## Mean nearest-neighbour distance of SrAs2O6 (P-31m) as a function of pressure

This section describes a search for the pressure that brings the mean nearest-neighbour distance of SrAs2O6 (P-31m) to 1.889 Å, within a tolerance of 0.001 Å. All runs used LDA in VASP. Runs could be performed only at 0, 2, 4 and 8 GPa.

The search begins at 0 GPa, with a result of 1.912 Å. At this point the value is too high. It is known that pressure usually brings the atoms closer together. Following this, we chose 2 GPa, which gives 1.906 Å.

The linear estimate based on the last two runs is about 7.7 GPa. At 8 GPa, the nearest setting available, the result is 1.889 Å. This value is close enough to the target of 1.889 Å, and no further runs are needed.